I looked for a maximum gap near the Fermi level of 0.256 eV, within 0.040 eV, among 13 antimony-doped crystals. Each candidate was calculated in turn, using PBEsol in VASP. The table lists the distance to the site's neighbours of every candidate. These values come from earlier calculations.

\begin{tabular}{lrrr}
\hline
candidate & crystal structure & defect & mean distance to neighbours (Å) \\
\hline
HfSiO4 & Cmmm & Sb-doped, cell of 24 atoms & 2.101 \\
K2HgO2 & I4/mmm & Sb-doped, cell of 25 atoms & 1.941 \\
SiGe3O8 & Pmmm & Sb-doped, cell of 48 atoms & 1.981 \\
SiC & zinc blende & Sb-doped, cell of 54 atoms & 2.316 \\
Si3SnC4 & P3m1 & Sb-doped, cell of 32 atoms & 2.116 \\
GeSnTeSe & R3m & Sb-doped, cell of 28 atoms & 2.792 \\
Zn4GeSnO8 & F-43m & Sb-doped, cell of 28 atoms & 2.231 \\
MgCd3O4 & Amm2 & Sb-doped, cell of 32 atoms & 2.115 \\
Mg2ZnCdS4 & Pm & Sb-doped, cell of 32 atoms & 2.708 \\
NaSnN & P6\_3mc & Sb-doped, cell of 24 atoms & 2.147 \\
ZrPtSi & half-Heusler & Sb-doped, cell of 24 atoms & 2.716 \\
MnS & R-3m & Sb-doped, cell of 28 atoms & 2.721 \\
MgZnSiO4 & Imma & Sb-doped, cell of 28 atoms & 2.176 \\
\hline
\end{tabular}

I chose by distance to the site's neighbours. In earlier results for antimony-doped crystals, crystals with a larger distance to the site's neighbours mostly have a smaller maximum gap near the Fermi level.

The first run was for Sb-doped SiGe3O8. It gave a maximum gap near the Fermi level of 1.645 eV. Too high. Next was Sb-doped GeSnTeSe, with a larger distance to the site's neighbours of 2.792 Å. The result was 0.259 eV. This one fits, so I stopped here.